Which of 11 crystals of space group Pm that contain nitrogen has a band gap of 1.447 eV within 0.100 eV? Candidates are calculated one after the other with SCAN in VASP.

Values of volume per atom for each candidate, from earlier calculations, are listed below.

```json
[
  {"candidate": "Ga3InN4", "volume per atom (Å³)": 12.370},
  {"candidate": "SiGe5N8", "volume per atom (Å³)": 12.166},
  {"candidate": "Sc3Al3Ga2N8", "volume per atom (Å³)": 12.005},
  {"candidate": "Al2GaInN4", "volume per atom (Å³)": 11.838},
  {"candidate": "Al3Ga2In3N8", "volume per atom (Å³)": 12.411},
  {"candidate": "Y3Al3Ga2N8", "volume per atom (Å³)": 13.148},
  {"candidate": "CrMo3CN3", "volume per atom (Å³)": 9.625},
  {"candidate": "HfGeSn4N8", "volume per atom (Å³)": 15.933},
  {"candidate": "GaInSb2N4", "volume per atom (Å³)": 16.560},
  {"candidate": "Ga2In2AsN3", "volume per atom (Å³)": 15.915},
  {"candidate": "GaIn3As3N", "volume per atom (Å³)": 23.192}
]
```

Among crystals of space group Pm that contain nitrogen, a larger volume per atom has mostly been found together with a smaller band gap in earlier results. This trend is used to select candidates.

The first candidate is HfGeSn4N8. Its band gap comes out as 0.873 eV.

Since the value is below the target, Al3Ga2In3N8 is chosen next for its smaller volume per atom of 12.411 Å³. It yields 1.500 eV.

This is the required crystal. The search is complete after two runs.